We search 12 crystals of space group Pnma for a mean nearest-neighbour distance of 2.162 Å. The tolerance is 0.030 Å. Candidates are calculated one at a time with PET-OMat-S in UPET 0.3.1.

We already know the mean atomic mass of every candidate. It is listed below:

```
candidate  mean atomic mass (u)
FeSb2S4                    61.1
YbH2                       58.4
Ca2In                      65.0
AlPO4                      20.3
HfPtSi                    133.9
TiPtSi                     90.3
LaCrO3                     47.8
BiBrO                     101.6
NiB                        34.8
ZrPtSi                    104.8
TiSe                       63.4
Co3C                       47.2
```

Earlier results for crystals of space group Pnma show a trend. Those with a higher mean atomic mass mostly have a larger mean nearest-neighbour distance. We use this to guide the choice.

The first candidate is Ca2In. Its mean nearest-neighbour distance comes out as 3.302 Å. The result is too high. AlPO4 has a lower mean atomic mass, namely 20.3 u. It comes out at 1.588 Å. The linear estimate from the last two results is a mean atomic mass of about 35.3 u. Among the remaining candidates, NiB is nearest, with 34.8 u. The result is 1.953 Å. Drawing a straight line through the last two results gives about 43.1 u for the mean atomic mass. Of those left, Co3C (47.2 u) is nearest: 1.945 Å. The rule of thumb does not hold for Co3C. Its result moved away from the target. Clearly, the mean atomic mass is not the only factor. We are below the target. We pick a crystal with a higher mean atomic mass. That is FeSb2S4, with 61.1 u, and it gives 2.370 Å. Linear estimate from the last two results: mean atomic mass about 54.3 u. Closest remaining candidate YbH2 (58.4 u) gives 2.169 Å. This crystal is the one sought. The search took six runs.